This workflow looks for the strain along [0001] under uniaxial stress that brings the density of GeSnTeSe (R3m) to 5.714 g/cm³, with a tolerance of 0.004 g/cm³. The calculations use MACE-MPA-0 in MACE 0.3.16. Runs are available only at the following settings: 0, +1, +2 and +3 %.

A first run is made at 0 %. It gives 5.771 g/cm³. So far the value is too high. It is known that stretching a crystal usually lowers its density, and this points to +2 % as the next setting. The run there returns 5.717 g/cm³. This value matches 5.714 g/cm³ within the tolerance, which ends the search.